## TiMoSe4 (single layer): setting the mean nearest-neighbour distance by means of share of Se replaced by Te

The question addressed here is which share of Se replaced by Te gives TiMoSe4 (single layer) a mean nearest-neighbour distance of 2.6950 Å, with a tolerance of 0.0200 Å. The answer is obtained from PBE calculations in VASP. The set of admissible settings is restricted to 0, 12.5, 50, 75 and 100 %.

At 50 %, the starting point, the calculation returns 2.5985 Å. Being below the target, this result calls for a second run to show the direction of change. At 100 %, the value is 2.7557 Å. On a linear estimate from the last two runs, the target lies near 81 %. The closest setting available is 75 %, and the result there is 2.6578 Å. The target of 2.6950 Å lies between the results for 75 % and 100 %, which are neighbouring settings, but neither result is within the tolerance. The closer of the two is 75 %, with 2.6578 Å. Linear interpolation between the two results places the target at about 84 %.

A complete record of the runs described above, in the order of execution, is given below.

| share replaced (%) | mean nearest-neighbour distance (Å) |
|---|---|
| 50 | 2.5985 |
| 100 | 2.7557 |
| 75 | 2.6578 |